**Finding the biaxial strain in the (0001) plane that gives TiWCN (P-3m1) a chosen strain normal to the plane**

This entry seeks the biaxial strain in the (0001) plane at which TiWCN (P-3m1) has a strain normal to the plane of 0.708 %. A deviation of 0.100 % is accepted. The runs use SevenNet-l3i5 in SevenNet 0.13.0. Only the settings -1.5, -0.75, +0.75 and +1.5 % are available for runs.

Run one is at −0.75 %. It gives 0.505 %.

The result up to now is too low. The relevant fact is that a crystal that is stretched in a plane usually gets thinner across it. This points toward −1.5 %. At −1.5 % the value is 1.025 %.

No available setting meets the target of 0.708 %. The two neighbouring settings −1.5 % and −0.75 % bracket it. Both results fall outside the tolerance. The nearest is −0.75 %, which gives 0.505 %. Linear interpolation puts the target near −1.04 %.